### Determination of the pressure at which InFeAgPd (F-43m) attains a target maximum atomic spin moment

We searched for the pressure that brought the maximum atomic spin moment of InFeAgPd (F-43m) to 3.033 μB, within 0.004 μB, using AM05 calculations performed with SIESTA 5.4.2. All crystal structures had been relaxed with PBEsol before these calculations. The grid of settings comprised 0, 2, 4 and 8 GPa only.

The search began at 0 GPa, where the value was 3.114 μB. Since the result from the extreme setting used first was too high, all remaining candidates lay on one side of it. The run with 4 GPa followed and yielded 3.071 μB.

A linear estimate from the last two runs placed the target near 7.5 GPa, so the next run was made at 8 GPa, the closest available setting. It gave 3.033 μB. The value was within the tolerance, and the search was complete after three runs.